Target: a uniaxial stress of 3.845 GPa for TiO2 (P4_2/mnm), with a tolerance of 0.700 GPa. We vary the strain along [001] under uniaxial stress and calculate each case with MACE-MPA-0 in MACE 0.3.16. Only -2, -1, +1 and +2 % are possible settings for a run here.

The first run, at -1 %, gives -3.511 GPa. So far the result is too low. The physics helps here: more stretching needs more tensile stress. Following that, we run +2 % and obtain 6.569 GPa. From the last two runs, a straight line gives about +1.2 %. Closest available is +1 %, which gives 3.363 GPa. That is within the tolerance, so the search stops here.